For SrSnO3 (I4/mcm), we vary the strain along [110] under uniaxial stress and calculate the band gap with r2SCAN in VASP 6.6.1 until it meets 2.59 eV, within 0.01 eV. Our setup supports runs at -3.6, -2.4, -1.2 and 0 % only.

At 0 %, the first calculation yields 2.51 eV. The first run uses a setting at the end of the available range and gives a value that is too low. Only settings on one side remain, so the next run uses -2.4 %, which gives 2.67 eV. A straight line through the last two runs reaches the target at about -1.2 %. The nearest available setting is -1.2 %, which gives 2.59 eV. That is within the tolerance, which ends the search after three runs.